Search for a target ionisation energy among films that contain phosphorus

Target: an ionisation energy of 6.330 eV (tolerance 0.050 eV) among 11 films that contain phosphorus. I run PBE0@PBE in GPAW on one candidate after another. The structures were relaxed beforehand with PBE, not with the method used here. The band gap of every candidate is known from earlier calculations. I list them here.

```
candidate           crystal structure    film  band gap (eV)
Al2GaB3P3N3(10-10)               P31m   4.8 Å            3.0
AlGa2InP4(010)                     Cm   5.9 Å            1.9
ZnP2O6(001)                      C2/c   9.5 Å            5.2
Al3PN2(110)                    Cmc2_1  10.1 Å            3.8
SrZnPF(100)                    P4/nmm   8.1 Å            2.7
Mg2PBr(11-20)                     R3m  12.7 Å            2.4
Al2SbP(11-20)                     R3m  16.6 Å            1.7
AlGa2P2N(100)                    Imm2   3.6 Å            2.7
Si2P2O(010)                    Cmc2_1   9.5 Å            2.5
Ga3In2P5(100)                    Imm2   6.0 Å            1.9
Na3PSe4(001)                  P-42_1c  11.2 Å            3.2
```

I go by a trend from earlier results for films that contain phosphorus: the ones with a larger band gap mostly also have a higher ionisation energy.

1. Run 1 is Al3PN2(110), giving 6.582 eV.
2. Too high, so next a crystal with a smaller band gap: Na3PSe4(001), at 3.2 eV. It gives 6.491 eV.
3. The result is too high. Next is Al2GaB3P3N3(10-10), with a band gap of 3.0 eV, which is smaller. It gives 6.335 eV.

This is the crystal I was looking for, and the search ends after three runs.